**Picking from crystals that contain yttrium by Young's modulus**

The question now is which of 17 crystals that contain yttrium has a Young's modulus of 263.28 GPa, to within 10.00 GPa. I calculate the Young's modulus with PET-OMAD-S in UPET 0.3.1, one candidate at a time.

Here is the formation energy of each candidate, as found in earlier calculations.

```
candidate             formation energy (eV/atom)
YPd2Pb (Heusler)                           -0.71
YCuAsP (P4/nmm)                            -0.96
LaY3Pt4Bi4 (Cm)                            -1.04
YSc3Al3N7 (R3m)                            -1.64
YSc4N5 (Immm)                              -2.02
Y9ScIn2N12 (C2/m)                          -1.55
KYAu10 (P6/mmm)                            -0.25
YScB4N6 (Cm)                               -1.30
YSc3Sb4 (Pm-3m)                            -1.02
LaY4Mg5 (P4/mmm)                           -0.11
YSc3InN5 (Cm)                              -1.56
YZnPb (half-Heusler)                       -0.32
Y4As3P (Pm-3m)                             -1.61
YSc6N7 (R-3m)                              -2.05
LuYIn6 (P4/mmm)                            -0.43
YCu5 (P6/mmm)                              -0.18
Li2YSbTe2Se2 (P2/m)                        -0.98
```

I rely on a pattern seen earlier for crystals that contain yttrium: those with a higher formation energy mostly show a lower Young's modulus. My first choice is YSc6N7, with a result of 372.08 GPa. That is too high, so I turn to a crystal with a higher formation energy: Y9ScIn2N12, at -1.55 eV/atom. It gives 261.46 GPa. That meets the target 263.28 GPa within the tolerance, so the search ends with this crystal.